The task was to identify, among 13 crystals of space group P-3m1, a crystal with a Young's modulus of 305.53 GPa ± 10.00 GPa. I calculated candidates one by one using PET-OMAD-S in UPET.

From earlier calculations I already have the mean nearest-neighbour distance for every candidate, as shown in the following table.

\begin{tabular}{lr}
\hline
candidate & mean nearest-neighbour distance (Å) \\
\hline
BaAl2C2 & 2.28 \\
Y3ZnAg2 & 3.06 \\
HfMo2N3 & 2.17 \\
Cs2RbCl3 & 3.44 \\
HfNb2 & 2.84 \\
CsRb2Cl3 & 3.38 \\
La2SO2 & 2.52 \\
Mg2AlGaAu4 & 2.69 \\
Y3AgIr2 & 2.95 \\
TiTa5C6 & 2.20 \\
Mg2SnS3 & 2.66 \\
Ge3Te2S & 2.83 \\
InCu2Au & 2.67 \\
\hline
\end{tabular}

Earlier results for crystals of space group P-3m1 show that those with a larger mean nearest-neighbour distance mostly have a lower Young's modulus. I use this to guide the choice.

My first calculation was for InCu2Au. It gave 67.59 GPa. The result is below the target. Next came HfMo2N3, with a smaller mean nearest-neighbour distance of 2.17 Å, which gave 308.34 GPa. This is the crystal the search was meant to find, and no further candidates need checking.